Search over biaxial strain in the (001) plane for a wanted volume per atom of GeO2 (rutile)

Sought: the biaxial strain in the (001) plane at which GeO2 (rutile) has a volume per atom of 9.54 Å³, within 0.01 Å³. Calculations with PBEsol in ABINIT. Of all settings, only -0.5, 0, +0.5 and +1 % can be used for runs.

The first run, at 0 %, gives 9.47 Å³. The value so far is too low. Since stretching a crystal usually gives it more volume, the next setting is +1 %, which gives 9.60 Å³. A straight line through the last two results points to about +0.54 %. The nearest setting, +0.5 %, gives 9.54 Å³. That matches 9.54 Å³ within tolerance, and the search stops here, after three runs.

Each run above, listed in sequence:

```
strain (%),volume per atom (Å³)
0,9.47
1,9.60
0.5,9.54
```